I sought the share of C replaced by S at which the lattice parameter c of TiTaC2 (R-3m) comes to 15.546 Å with a tolerance of 0.040 Å, running CHGNet 0.3.0 calculations in the chgnet package at several settings. The available data are limited to the settings 0, 7.14, 12.5 and 25 %.

The first run, at 25 %, gives 16.655 Å. I began at one end of the range of settings, and the result there was too high. All remaining candidates lie on the opposite side, so the second run uses 7.14 %. It gives 15.440 Å.

The target thus lies between the results at 7.14 % and 25 %, so I tried 12.5 %, which lies between them. It gives 15.543 Å. That is close enough to 15.546 Å, and the search is complete. Interpolation between the calculated points places exactly 15.546 Å at approximately 12.53 %.